### Screening crystals of space group R3m by their volume per atom

Our goal is a volume per atom of 13.5 Å³, within 0.8 Å³, and the candidates are 9 crystals of space group R3m. Each is calculated separately with PBE+D3(BJ) using VASP 6.6.1.

Each candidate's mean atomic mass, known beforehand, appears in the table that follows.

\begin{tabular}{lr}
\hline
candidate & mean atomic mass (u) \\
\hline
ZnNiBrN & 54.50 \\
Nb2SeS3 & 60.16 \\
ScNbPTe2 & 84.81 \\
Ga2B3PN4 & 25.89 \\
GaTlTeS & 108.44 \\
Al2B3PN4 & 17.34 \\
MoTeSe & 100.84 \\
BiSbTe3 & 142.71 \\
In2B3PN4 & 34.91 \\
\hline
\end{tabular}

Earlier results for crystals of space group R3m show that those with a higher mean atomic mass mostly have a larger volume per atom as well. This trend guides the choice of which candidate to try next.

The first candidate is In2B3PN4, and its volume per atom comes out as 10.2 Å³. Because the last value is too low, the next candidate should have a higher mean atomic mass. ZnNiBrN, at 54.50 u, is chosen and yields 13.8 Å³. This is within the tolerance around the target of 13.5 Å³, so the crystal sought has been found.